# Search among point defects in crystals that contain magnesium for a given substitution energy

Task: among 11 point defects in crystals that contain magnesium, find one with a substitution energy of 4.619 eV, within 0.200 eV. Method: PBE. Program: the unnamed code. One candidate per run.

The candidates and their change in volume per atom, as known from earlier calculations, are as follows.

\begin{tabular}{lrrr}
\hline
candidate & crystal structure & defect & change in volume (\%) \\
\hline
Mg2ZnAg & Heusler & Cu-doped, cell of 32 atoms & -1.1 \\
MgGeP2 & Pna2\_1 & Ga-doped, cell of 32 atoms & 0.1 \\
MgZnSeS & P3m1 & Sb-doped, cell of 48 atoms & 1.7 \\
MgZnSe2 & R3m & Ag-doped, cell of 28 atoms & 1.0 \\
MgZnCd4Te6 & Cm & Sb-doped, cell of 36 atoms & 1.3 \\
Mg2As2O7 & C2/m & Si-doped, cell of 33 atoms & -1.1 \\
Li2MgBi & P4/mmm & Sb-doped, cell of 32 atoms & -0.9 \\
Mg3ZnO4 & P2/m & Cu-doped, cell of 32 atoms & -0.1 \\
MgRuSn4 & I4/mcm & Zn-doped, cell of 24 atoms & -0.7 \\
Mg3AlGaO6 & R3m & N-doped, cell of 44 atoms & 0.4 \\
Mg2Zn3O5 & R3m & As-doped, cell of 40 atoms & 3.6 \\
\hline
\end{tabular}

The choice uses a trend seen before in point defects in crystals that contain magnesium. Crystals of this kind with a larger change in volume per atom mostly have a higher substitution energy. The first candidate, Sb-doped MgZnCd4Te6, gives 2.152 eV. The result is too low. Next is a crystal with a larger change in volume per atom: As-doped Mg2Zn3O5, with 3.6 %. It gives 4.993 eV. Too high. So the next candidate has a smaller change in volume per atom. This is Sb-doped MgZnSeS, at 1.7 %. Result: 2.657 eV. Search ended. Based on the results so far and the search rule, the wanted crystal should have a change in volume per atom between 1.7 % and 3.6 %. No untried candidate lies in this range. The closest result was that of As-doped Mg2Zn3O5, with 4.993 eV.